# Setting the transverse strain of YCuO2 (P6_3/mmc) through the strain along [0001] under uniaxial stress

Calculations with PBEsol, carried out in the unnamed code, are used to find the strain along [0001] under uniaxial stress at which YCuO2 (P6_3/mmc) has a transverse strain of -0.595 %, to within 0.060 %. At settings other than -1.6, -0.8, +0.8 and +1.6 %, no runs could be done.

The first run, at -1.6 %, gives 0.607 %. The current result is too high, and a crystal that is stretched in one direction usually shrinks across it. This fixes the side on which the next setting is chosen. At +0.8 % the calculation gives -0.291 %. A straight line through the last two runs reaches the target at about +1.61 %. The nearest available setting is +1.6 %, which gives -0.573 %. With this value the tolerance is met, and the search is complete.